# Selecting among crystals of four elements by mean nearest-neighbour distance

Among 11 crystals of four elements, the task is to find one with a mean nearest-neighbour distance of 2.75 Å, within 0.02 Å. The mean nearest-neighbour distance is calculated with PBEsol in the unnamed code, one candidate at a time. The table below lists the mean atomic mass of each candidate, which is already known.

```
candidate    structure  mean atomic mass (u)
Si8Ge2SnC           P1                  41.7
TiTaCo8Cu2         R3m                  68.9
MgMnMo2N4        P-3m1                  40.9
LaYPt4Sn4         P4mm                 148.3
VW3CN3            P3m1                  82.1
SiGe4Sn2Pb          Pm                  95.4
HfRu2PbO6       P4/mmm                  68.4
ZrTa2NbSi8        Amm2                  64.2
Mn3PtRu2Sb3       P3m1                 103.0
Al6Cu3PtRu2     P4/mmm                  62.5
Al6Sb3AsP2        Pmm2                  55.3
```

Among crystals of four elements, a higher mean atomic mass has mostly gone together with a larger mean nearest-neighbour distance in earlier results, and the search uses this to choose the next candidate.

1. The search begins with Al6Cu3PtRu2. Its mean nearest-neighbour distance is 2.57 Å.
2. That is too low. A candidate with a higher mean atomic mass is needed, so VW3CN3 (82.1 u) comes next and gives 2.14 Å.
3. Against expectation, VW3CN3 lies further from the target. The mean atomic mass alone does not decide the outcome, so the search goes on. Since the value is too low, the next choice is LaYPt4Sn4, with a higher mean atomic mass of 148.3 u. The result is 2.76 Å.

With this result, the search for a crystal near 2.75 Å is complete.